We want to find the strain along [100] under uniaxial stress at which Si2GeSnO8 (Immm) attains a band gap of 3.27 eV, to within 0.02 eV. This is done with a series of calculations using r2SCAN in VASP. The settings available for the runs are limited to -2, -1, 0, +1 and +2 %.

Starting at 0 %, we obtain 3.34 eV. The result is too high, but a single run leaves the direction open. A second calculation at +2 % gives 3.19 eV. If the last two results are joined by a straight line, the target falls at about +0.9 %. The closest setting on offer is +1 %, which gives 3.27 eV. The run at +1 % gives 3.27 eV, which meets the target of 3.27 eV. In total, three runs were needed.